Target for FeNi2Pt (P-6m2): a mean nearest-neighbour distance of 2.469 Å, within 0.001 Å. I vary the thickness of a film with (11-20) faces and calculate each setting with PBE in VASP. My calculations are restricted to 3.9, 5.3, 6.6 and 7.9 Å, so the answer has to come from those runs.

The first setting I try is 6.6 Å. Result: 2.467 Å. Too low, and the direction is unknown after one run. Second run at 3.9 Å: 2.415 Å.

The last step went the wrong way. At 7.9 Å, on the opposite side, I get 2.470 Å. The result matches the target of 2.469 Å closely enough, so I end the search.